Here we search for the strain along [100] under uniaxial stress that gives MgPbS2 (Pmmn) a minimum direct gap of 1.545 eV, within 0.009 eV. Each run is a calculation with PBE+D3(BJ) in GPAW. A different method, PBEsol, was used earlier to relax the crystal structures. For this question, the runs are limited to -2, -1, 0, +1 and +2 %. Other settings cannot be computed here.

At 0 %, the first calculation gives 1.509 eV. This value is below the target. With only one run, we cannot yet tell which direction helps, so we try −1 % next and get 1.462 eV.

The linear estimate from the last two runs is about +0.8 %. The closest setting we can use is +1 %, which gives 1.551 eV. This falls within the tolerance, so the search is finished.

The runs described so far are gathered in the table below, from first to last.

```
strain (%)  minimum direct gap (eV)
0                             1.509
−1                            1.462
1                             1.551
```